The question here is at which pressure the Poisson's ratio of LaP (rock salt) reaches 0.281, within 0.002. Calculations with PBEsol in Quantum ESPRESSO are used to answer it. Runs are possible at 0, 2, 4, 6 and 8 GPa and at no other setting.

A first run at 4 GPa gives 0.275.

Since the result is too low and the direction is not known from a single run, we try 6 GPa. This gives 0.286.

Since 4 GPa and 6 GPa are adjacent settings and their results enclose 0.281 without meeting the tolerance, no setting satisfies the search. The nearest result, 0.286, belongs to 6 GPa. Linear interpolation between the two results suggests about 5.1 GPa for 0.281.